Volume per atom of SnPbO3 (cubic perovskite) as a function of pressure

We look for the pressure that brings the volume per atom of SnPbO3 (cubic perovskite) to 13.03 Å³ (tolerance 0.03 Å³), calculating with r2SCAN in the unnamed code. Runs are restricted to 0, 2.5, 5 and 7.5 GPa, and no other settings can be requested.

The search begins at 0 GPa, with a result of 13.54 Å³. Pressure lowers the volume per atom. With the value so far too high, the search continues at 2.5 GPa, which yields 13.35 Å³. A linear estimate from the last two points puts the target near 6.7 GPa. We run at 7.5 GPa, the closest setting, and get 13.01 Å³. This meets the target of 13.03 Å³ within tolerance, and the search ends after three runs in total.